This search concerns SrHfO3 (Imma): which biaxial strain in the (001) plane brings its mean nearest-neighbour distance to 2.165 Å, within 0.002 Å? Each run is a calculation with PBE in VASP. Runs can be carried out at the following settings only: -3, -1.5, 0, +1.5 and +3 %.

The first run, at +1.5 %, gives 2.187 Å. As stretching a crystal usually moves its atoms apart, and the present result is too high, the setting 0 % lies on the appropriate side. Its run gives 2.177 Å. The last two runs, joined by a straight line, point to about -1.8 %. At -1.5 %, the nearest setting available, the result is 2.164 Å. The result lies within the tolerance of the target value, so the search is complete after three runs.